On the biaxial strain in the (001) plane required for a given density of Li9BiSb2 (Immm)

At which biaxial strain in the (001) plane does the density of Li9BiSb2 (Immm) come to 4.091 g/cm³, within 0.010 g/cm³? Calculations with r2SCAN, carried out in the unnamed code, are used to answer this. The settings for which runs can be made are limited to -1.5, -0.75, 0, +0.75 and +1.5 %. Values between or beyond these cannot be calculated.

A first run is made at 0 %. It gives 3.973 g/cm³. It is known that stretching a crystal usually lowers its density. As the value so far is too low, the next setting lies on the side this indicates, and the run at -1.5 % gives 4.085 g/cm³. The result at -1.5 %, 4.085 g/cm³, lies within the tolerance. The search therefore ends after two runs.